At what pressure does PdTe2 (CdI2 type) reach a Fermi velocity of 7.00 ×10⁵ m/s, within 0.04 ×10⁵ m/s? To find out, I run calculations with LDA in FLEUR. These calculations start from structures relaxed earlier with r2SCAN. The setup allows runs at 0, 2, 4, 6 and 8 GPa, with no settings in between or beyond these.

The first run, at 0 GPa, gives 6.39 ×10⁵ m/s. The starting point was the extreme setting, and the value it produced was too low. Because no setting lies further out, the remaining candidates are all on one side. Running 4 GPa gives 6.85 ×10⁵ m/s. A straight line through the last two runs reaches the target at about 5.3 GPa. The nearest available setting is 6 GPa, which gives 7.02 ×10⁵ m/s. The result is within the tolerance, so no further runs are needed. The search took three runs in total.